Which of 12 crystals of space group Pmm2 has a volume per atom of 11.9 Å³, within 0.6 Å³? To answer this, the volume per atom is calculated candidate by candidate at the GFN1-xTB level using tblite.

Known values of the mean atomic mass for all candidates are summarised as follows.

| candidate | mean atomic mass (u) |
|---|---|
| NbWMo2S8 | 60 |
| Al2InP3 | 44 |
| B3AsP2 | 28 |
| Si3Sn4Pb | 96 |
| TaWMo2S8 | 68 |
| In3AsP2 | 80 |
| GaB3AsN3 | 27 |
| VWMo2S8 | 57 |
| Al5InP6 | 36 |
| B4AsN3 | 20 |
| Al3GaAsP3 | 40 |
| Al4As3N | 43 |

The choice of candidates is guided by the observation, from earlier results for crystals of space group Pmm2, that a higher mean atomic mass tends to coincide with a larger volume per atom.

In3AsP2 is calculated first and gives 27.0 Å³. With the value too high, a lower mean atomic mass is sought, and GaB3AsN3 (27 u) is selected. It returns 11.9 Å³. Agreement with 11.9 Å³ is achieved within the tolerance, identifying this crystal as the one sought.